This search targets a mean nearest-neighbour distance of 2.085 Å, within 0.004 Å, for TaN (P-62m), varying the biaxial strain in the (0001) plane. All runs use AM05 in SIESTA. Calculations are available only at the following settings: -3, -1.5, 0, +1.5 and +3 %.

Starting at 0 %, the calculation returns 2.075 Å.
It is known that stretching a crystal usually moves its atoms apart. As the value was too low, the search moved to +3 %, and the result was 2.112 Å.
The linear estimate from the last two runs is about +0.8 %. The run is made at +1.5 %, the nearest available setting, and gives 2.093 Å.
The search ends without a match. The settings 0 % and +1.5 % are adjacent, and their results bracket the target of 2.085 Å, yet both fall outside the tolerance. The closest result, 2.093 Å, belongs to +1.5 %. A straight line between the two results meets the target at approximately +0.8 %.